This search covers 14 crystals of three elements. The goal is a volume per atom of 29.334 Å³, within 0.500 Å³. Candidates are calculated one at a time with PET-OMat-S in UPET.

The mean atomic mass is already known for each candidate. The table lists it.

```
candidate         structure  mean atomic mass (u)
Be2CdTe3               C222                    86
Al4Ni2W3               C222                    86
KPdF3      cubic perovskite                    41
ZnIn2S4               I-42m                    60
YGaN2                P4/mmm                    47
HfIrSi2                Pmma                   107
GaCuSe2              P4/mmm                    73
MgWO4                  P2/c                    45
V2Si2O7               Fd-3m                    25
HfNb4C5                R-3m                    61
ZnCdO2                   Cm                    52
BaVS3              P6_3/mmc                    57
SnPb5Se6               C2/m                   136
Cu2BrCl              Pmc2_1                    61
```

Earlier results for crystals of three elements show a trend. Those with a higher mean atomic mass mostly have a larger volume per atom. We use this to choose the next candidate. First comes HfIrSi2. The calculated volume per atom is 16.004 Å³. Too low. We move to a higher mean atomic mass and choose SnPb5Se6 (136 u). The result is 29.670 Å³. The result is close enough to the target. This crystal is the answer.